The target is a shear modulus of 147.5 GPa for Zr4HfN5 (Immm), with a tolerance of 0.6 GPa. The setting varied is share of Zr replaced by Ti, and each point is calculated with PET-MAD-S 1.6 in UPET. Calculations are available only at 25, 50, 75 and 100 %.

The first run, at 75 %, gives 142.6 GPa. The value is below the target. To see the direction of change, the next run is at 50 %, which gives 138.4 GPa.

Since the value moved away from the target, the search turns to the other side, at 100 %, which gives 147.3 GPa. This meets the target within the tolerance, which ends the search.